Setting the band gap of Mg2FeH6 (Fm-3m) through the pressure

The question here is at which pressure the band gap of Mg2FeH6 (Fm-3m) reaches 2.488 eV, within 0.008 eV. I answered it with r2SCAN calculations in VASP 6.6.1. Keep in mind that we can run it at 0, 5, 10 and 20 GPa, and at no other setting.

At 0 GPa, the first calculation gave 2.445 eV. The first run was at one end of the available settings, and its result came out too low. That leaves only the settings on one side, so the next run used 5 GPa, which gives 2.493 eV. That meets the target within the tolerance, so there was no need to go further. In all, the search used two runs. Interpolating between the runs, exactly 2.488 eV would be reached at about 4.48 GPa.